## Dependence of the volume per atom of FePd6Sb (P4/mmm) on biaxial strain in the (001) plane

For FePd6Sb (P4/mmm), we seek the biaxial strain in the (001) plane at which the volume per atom comes to 15.620 Å³ within 0.020 Å³, using SevenNet-0 calculations in SevenNet 0.13.0. Calculations are available only at -1.5, 0, +1.5 and +3 %, so the answer must be chosen from these settings.

The search begins at 0 % with a value of 15.747 Å³. The value so far is too high. Since stretching a crystal usually gives it more volume, the next run uses -1.5 %, which gives 15.619 Å³. The target of 15.620 Å³ is thereby reached within the tolerance, after two runs in total. Interpolating between the calculated settings, 15.620 Å³ itself corresponds to roughly -1.49 %.